### Which of the crystals of space group I4/mmm reaches a given volume per atom

This part of the data set asks which of 13 crystals of space group I4/mmm has a volume per atom of 19.8 Å³, within 0.8 Å³. The volume per atom is calculated for one candidate at a time with PBE in the unnamed plane-wave code. The table below lists the mean atomic mass of each candidate, which was known before the search began.

```
candidate  mean atomic mass (u)
SnH2                         40
Y3Zr2F                       78
AlO5                         18
CaB3                         18
CdTe3                       124
Ir                          192
Pd2Cl                        83
Ba2Sc                       107
NaEuC4                       37
CaB2                         21
YSe3                         81
Mg3B                         21
AlIn2As2P                    73
```

The choice of candidates is guided by earlier results for crystals of space group I4/mmm. In these, a higher mean atomic mass has mostly come with a larger volume per atom.

The search begins with Y3Zr2F, which gives 31.2 Å³. The last result is too high, so a crystal with a lower mean atomic mass is next: AlO5, whose mean atomic mass is 18 u. It gives 8.8 Å³. A linear estimate from the last two results places the target near a mean atomic mass of 47 u. The closest remaining candidate is SnH2, at 40 u. It gives 13.1 Å³. Drawing a straight line through the last two points gives a mean atomic mass of roughly 74 u for the target, and the nearest remaining candidate, AlIn2As2P (73 u), yields 26.8 Å³. The search ends here without a match. Judging by the results so far and by the rule that guided the search, the wanted crystal should have a mean atomic mass between 40 u and 73 u, but none of the untried candidates lies in that range. The closest result was that of SnH2, at 13.1 Å³.